# Finding the biaxial strain in the (0001) plane that gives SiGe2Sn (R-3m) a target mean nearest-neighbour distance

Target: a mean nearest-neighbour distance of 2.530 Å for SiGe2Sn (R-3m), within 0.001 Å. The biaxial strain in the (0001) plane is varied in PBE runs with CP2K. The only available settings are 0, +0.75, +1.5 and +2.25 %.

Starting at +2.25 % gives 2.540 Å. The value so far is too high. Since stretching a crystal usually moves its atoms apart, the next run uses +0.75 %, which gives 2.533 Å. The linear estimate from the last two runs is about +0.11 %, so the next run is at 0 %, the nearest setting: 2.530 Å. This is within tolerance of the target, so the search ends.